Question: at which pressure does the density of states near the Fermi level of CdO (CsCl type) reach 0.292 states/eV per atom, within 0.004 states/eV per atom? Calculations with PBEsol in VASP answer it. The calculations can be done at 0, 3, 6 and 12 GPa and at no other setting.

The search begins at 0 GPa, with a result of 0.318 states/eV per atom. The first run used a setting at one end of the range. Its result was too high. Only settings on one side remain. The next run uses 3 GPa and gives 0.292 states/eV per atom. The target was 0.292 states/eV per atom. This result is within the tolerance, so the search ends.